# Screening single layers for a target in-plane Young's modulus

This search covers 10 single layers. The aim is an in-plane Young's modulus of 54.7 N/m, with a tolerance of 2.0 N/m, and the in-plane Young's modulus is computed with PET-OMat-S+D3(BJ) in UPET for one candidate at a time.

The table below lists the mean nearest-neighbour distance of each candidate, taken from earlier calculations.

| candidate | mean nearest-neighbour distance (Å) |
|---|---|
| PtSeS | 2.4429 |
| Al2SeS | 2.3872 |
| WSeS | 2.4552 |
| SnI2 | 3.1919 |
| Al3GaIn2Te6 | 2.6389 |
| Ga2SeS | 2.4124 |
| Y2S3 | 2.6705 |
| InSbTe3 | 2.9655 |
| AlGaTe2 | 2.5810 |
| CdI2 | 3.0071 |

Earlier results for single layers show that those with a larger mean nearest-neighbour distance mostly have a lower in-plane Young's modulus. We use this to guide the choice of candidates.

1. A first run for Al2SeS yields 74.4 N/m.
2. The target lies lower, so we went to a crystal with a larger mean nearest-neighbour distance: Al3GaIn2Te6, at 2.6389 Å, which gives 49.4 N/m.
3. A linear estimate from the two most recent results gives a mean nearest-neighbour distance of about 2.5855 Å. The nearest remaining crystal is AlGaTe2, with 2.5810 Å, and it gives 57.3 N/m.

The search has ended without a match. Taken together, the results so far and the rule that guided the search place the wanted crystal at mean nearest-neighbour distance between 2.5810 Å and 2.6389 Å, but none of the untried candidates falls in that range. The nearest result came from AlGaTe2, at 57.3 N/m.